A screen of crystals of three elements for a chosen formation energy

We search 10 crystals of three elements for one with a formation energy of −1.8180 eV/atom to within 0.0900 eV/atom. Candidates are calculated one after another using PBE in Quantum ESPRESSO.

For each candidate, the volume per atom from earlier calculations is given in the table below.

```
candidate,structure,volume per atom (Å³)
InAlN2,P4/mmm,11.037
Ti3Bi4O12,I4/mmm,12.899
TiGeO3,P4mm,13.302
MgZn2O3,P3m1,12.301
AlGaO3,R-3c,9.544
ZnCdO2,R-3m,11.832
Hf3TiO8,P-43m,10.963
SiSb2O5,Cmc2_1,14.082
NiIrRu2,P3m1,13.378
CrAlO3,R3c,9.364
```

Among crystals of three elements, a larger volume per atom has mostly gone together with a higher formation energy in earlier results, and the choice of candidates is guided by this.

Starting with TiGeO3, we obtain a formation energy of −2.1775 eV/atom. Because this is too low, the search moves to SiSb2O5, a crystal with a larger volume per atom of 14.082 Å³. Its result is −1.7869 eV/atom. No further crystals need to be examined, since this one meets the target within the tolerance.